### Choosing the biaxial strain in the (0001) plane that gives AlN (wurtzite) a target band gap

This search seeks the biaxial strain in the (0001) plane for which the band gap of AlN (wurtzite) equals 4.370 eV within 0.020 eV. All runs are LDA calculations in Elk. Before these calculations, the structures were relaxed with PBE. Only the settings -1.5, -1, -0.5 and 0 % are available for calculation.

A first calculation at 0 % gives 4.071 eV.

At the starting setting, which lies at one end of the range, the value came out too low. All remaining candidates lie on one side of this setting. Of these, -0.5 % was run next. Its result is 4.173 eV.

The last two runs, joined by a straight line, point to about -1.47 %. The closest available setting, -1.5 %, gives 4.375 eV.

The target is met within the tolerance. The search ends with this run.

The table below summarizes the runs described above in their original sequence.

```
strain (%)  band gap (eV)
0                   4.071
-0.5                4.173
-1.5                4.375
```